### Which crystal fits? A target substitution energy among point defects in crystals that contain silver

We search 13 point defects in crystals that contain silver for a substitution energy of -0.709 eV, within 0.100 eV. Each candidate needs its own calculation. These use PBE in Quantum ESPRESSO. For each candidate, the change in volume per atom is already known from previous calculations. The table collects them.

<table>
<tr><th>candidate</th><th>crystal structure</th><th>defect</th><th>change in volume (%)</th></tr>
<tr><td>YAgO2</td><td>P6_3/mmc</td><td>Hg-doped, +1.2% biaxial strain in the (0001) plane, cell of 32 atoms</td><td>1.1</td></tr>
<tr><td>InAgSe2</td><td>I-42d</td><td>Pb-doped, cell of 32 atoms</td><td>1.3</td></tr>
<tr><td>MgAgSb</td><td>P4/nmm</td><td>Bi-doped, cell of 24 atoms</td><td>0.8</td></tr>
<tr><td>CrAgSeS</td><td>R3m</td><td>Sb-doped, cell of 28 atoms</td><td>1.8</td></tr>
<tr><td>Al6CoAg3</td><td>P3m1</td><td>Pb-doped, cell of 30 atoms</td><td>3.2</td></tr>
<tr><td>Al2NiAgRu</td><td>I4mm</td><td>Pd-doped, cell of 25 atoms</td><td>0.7</td></tr>
<tr><td>SrAg4PbO4</td><td>C2</td><td>Cl-doped, cell of 30 atoms</td><td>5.8</td></tr>
<tr><td>ScAg</td><td>CsCl type</td><td>Ti-doped, cell of 32 atoms</td><td>-0.8</td></tr>
<tr><td>In4CuAg</td><td>I422</td><td>Mg-doped, cell of 24 atoms</td><td>0.9</td></tr>
<tr><td>CuAgBr2</td><td>R3m</td><td>Mn-doped, cell of 28 atoms</td><td>0.0</td></tr>
<tr><td>GaAgSe2</td><td>I-42d</td><td>Mn-doped, cell of 32 atoms</td><td>0.4</td></tr>
<tr><td>InAgS2</td><td>I-42d</td><td>Mg-doped, cell of 32 atoms</td><td>0.7</td></tr>
<tr><td>MgAg</td><td>P4/mmm</td><td>Au-doped, +1.5% biaxial strain in the (001) plane, cell of 32 atoms</td><td>-0.2</td></tr>
</table>

Among point defects in crystals that contain silver, a larger change in volume per atom mostly goes with a higher substitution energy. This is known from earlier results. It guides the choice of candidates.

The first candidate is Cl-doped SrAg4PbO4. Its substitution energy comes out as 1.273 eV. This is too high. So we pick a crystal with a smaller change in volume per atom: Sb-doped CrAgSeS, with 1.8 %. It gives 1.553 eV. The value for Sb-doped CrAgSeS is further from the target than before. The change in volume per atom alone does not decide the outcome. We keep searching. We are above the target. Next is Au-doped MgAg, with a smaller change in volume per atom of -0.2 %. Its result is -0.763 eV. This crystal meets the tolerance. The search ends after three runs.